**Choice of isotropic strain for a target volume per atom of TiC (rock salt)**

We search for the isotropic strain that brings the volume per atom of TiC (rock salt) to 8.39 Å³, within 0.20 Å³, using PBEsol calculations in the unnamed plane-wave code. Results can be obtained for -5.76, -1.24, 0, +1.33, +1.45 and +5.04 %, but not for intermediate or other settings.

The first run, at 0 %, gives 9.89 Å³.

The value so far is too high. Since a stretched lattice has more volume per atom, the next setting is -1.24 %, which gives 9.53 Å³.

By linear estimate from the last two runs, the target lies at about -5.17 %. The run at -5.76 %, the nearest setting available, gives 8.28 Å³.

At -5.76 %, with 8.28 Å³, the target is met. In total, three runs were needed.